This exercise looks for a minimum direct gap of 1.41 eV, within 0.06 eV, among 10 crystals that contain indium. Candidates are run one after the other with TASK in GPAW. Before the calculations, each structure was relaxed using r2SCAN. The mean atomic mass of every candidate is already known and is listed below.

```
candidate,mean atomic mass (u)
Sc2AlInN4 (P4mm),35.97
AlInAs2 (P3m1),72.91
GaInO3 (R3c),46.51
AlIn2As3 (Imm2),80.23
In4AsP3 (P-43m),78.39
In4SbP3 (P-43m),84.25
InAgSe2 (I-42d),95.16
YInN2 (C2/m),57.94
AlIn2Sb3 (Imm2),103.65
In4BiP3 (P-43m),95.15
```

Earlier results for crystals that contain indium show that those with a higher mean atomic mass mostly have a smaller minimum direct gap. This guides the choice of the next candidate.

Starting with InAgSe2, we get 1.03 eV. This is too low, so the next candidate has a lower mean atomic mass: In4SbP3, with 84.25 u. It gives 0.94 eV. With In4SbP3 the result got worse, contrary to the rule of thumb. This shows that the mean atomic mass is only a rough guide. We continue. We need a higher value and therefore a lower mean atomic mass. The next candidate, AlInAs2 (72.91 u), yields 1.79 eV. A straight line through the last two results puts the target at a mean atomic mass of about 77.98 u. Of those left, In4AsP3 comes nearest (78.39 u), and it gives 1.45 eV. This crystal is the one that was looked for, and the search ends.